The task is to find, among 8 silver-doped crystals that contain oxygen, one with a change in volume per atom of -0.50 %, within 0.10 %. Candidates are calculated one by one with PBEsol in VASP 6.6.1.

We start from earlier calculations of the distance to the site's neighbours. The table gives it for every candidate.

| candidate | crystal structure | defect | mean distance to neighbours (Å) |
|---|---|---|---|
| Na2Ta4O11 | R-3c | Ag-doped, cell of 34 atoms | 2.625 |
| Mg3Al2O6 | R3m | Ag-doped, cell of 44 atoms | 2.145 |
| TiSnO3 | P4mm | Ag-doped, cell of 30 atoms | 2.537 |
| FeAl2O4 | spinel | Ag-doped, cell of 28 atoms | 2.124 |
| CdHClO | P6_3mc | Ag-doped, cell of 32 atoms | 2.300 |
| ZnSnO3 | R3c | Ag-doped, cell of 40 atoms | 2.178 |
| GeO2 | P4_2/mnm | Ag-doped, cell of 24 atoms | 2.023 |
| MgZn3O4 | P3m1 | Ag-doped, cell of 32 atoms | 2.182 |

We rely on a trend seen in silver-doped crystals that contain oxygen. There, the change in volume per atom is mostly smaller when the distance to the site's neighbours is larger. The trend applies only to silver-doped crystals that contain oxygen.

Ag-doped GeO2 is calculated first and gives 3.03 %. This is too high. The next candidate should have a larger distance to the site's neighbours. Ag-doped TiSnO3, at 2.537 Å, gives -2.15 %. Since the result is too low, the next choice is Ag-doped CdHClO, with a smaller distance to the site's neighbours of 2.300 Å. The calculation gives -0.52 %. Its result meets the target of -0.50 %. This crystal is the answer.